This section seeks, among 10 crystals that contain silver, one whose minimum direct gap is 1.492 eV within 0.100 eV. Each candidate is calculated in turn with r2SCAN in VASP.

From earlier calculations, the formation energy is available for every candidate. These values appear in the table that follows.

| candidate | formation energy (eV/atom) |
|---|---|
| TaAgN2 (R-3m) | -0.647 |
| MgAgF3 (cubic perovskite) | -2.791 |
| LuAgSe2 (P2_12_12_1) | -1.358 |
| ZnAg2SnS4 (I-4) | -0.504 |
| NaAgBr2 (P3m1) | -1.217 |
| SrAg2S2 (P-3m1) | -1.062 |
| AlAgTeS (Pmm2) | -0.385 |
| YAgO2 (P6_3/mmc) | -2.535 |
| TlAg3Se2 (C2/m) | -0.227 |
| AgPbI3 (Cmcm) | -0.632 |

Within crystals that contain silver, earlier results show that the minimum direct gap is mostly smaller where the formation energy is higher. This tendency guides the selection.

For LuAgSe2, the first candidate, the minimum direct gap comes out as 1.599 eV.

Since the value is too high, a crystal with a higher formation energy is chosen next. This is NaAgBr2, with -1.217 eV/atom, and it gives 2.314 eV.

The result for NaAgBr2 moved away from the target, against the rule of thumb, so formation energy is not all that counts. The search continues. Next comes ZnAg2SnS4, chosen for its higher formation energy of -0.504 eV/atom because the last result was too high, and it yields 0.955 eV.

According to a linear estimate from the last two results, the target lies at a formation energy of about -0.786 eV/atom. Among those left, TaAgN2 is nearest (-0.647 eV/atom) and gives 1.477 eV.

With this result inside the tolerance, the search among crystals ends after four runs.